# The minimum direct gap of WMoO4 (Cm) as a function of number of layers

At what number of layers is the minimum direct gap of WMoO4 (Cm) equal to 2.533 eV, within 0.020 eV? We settle this with HSEsol calculations in the unnamed code. The geometries come from an earlier relaxation with PBE+D3(BJ). In this set of calculations, runs are possible at 1, 2, 3 and 5 layers and nowhere in between.

The first run, at 2 layers, gives 2.334 eV. Too low so far. A second run at 3 layers, to learn the direction, gives 2.258 eV. The value moved away from the target, so the next run is at 1 layer, in the opposite direction, giving 2.534 eV. This lands close enough to 2.533 eV, and we stop.